We search for the strain along [110] under uniaxial stress that brings the transverse strain of CaF2 (fluorite) to 0.623 % within 0.060 %, using SevenNet-l3i5 in SevenNet. Runs are available at -2, -1, +1 and +2 % and at no other setting.

A first calculation at +2 % gives -0.619 %. The value so far is too low. Since a crystal that is stretched in one direction usually shrinks across it, the search moves to -1 %, which gives 0.323 %.

A straight line through the two latest points meets the target near -2.0 %. At -2 %, the closest available setting, we obtain 0.664 %. That meets the target of 0.623 % within the tolerance, and the search stops after three runs.